At which shear strain between [110] and [001] does the maximum zone-centre phonon frequency without LO shift of PbS (rock salt) reach 68.5 cm⁻¹, within 0.8 cm⁻¹? I answer this with rVV10 calculations in VASP. You can choose among 0, +1.5, +3 and +4.5 %, since these are the settings at which runs can be done.

I start at 0 % and get 61.7 cm⁻¹. My first run already used a setting at one end of the range, and its value came out too low. That leaves only settings on one side, so I try +1.5 % next. It gives 66.7 cm⁻¹. The direction is right but the step was not large enough. I continue to +4.5 % and obtain 74.4 cm⁻¹. +1.5 % and +4.5 % enclose the target, so +3 % comes next. It gives 70.9 cm⁻¹. No setting reaches the target within the tolerance. The neighbouring settings +1.5 % and +3 % give results on either side of 68.5 cm⁻¹, but neither is close enough. The closest is +1.5 %, with 66.7 cm⁻¹. A straight line between the two results reaches 68.5 cm⁻¹ at about +2.1 %.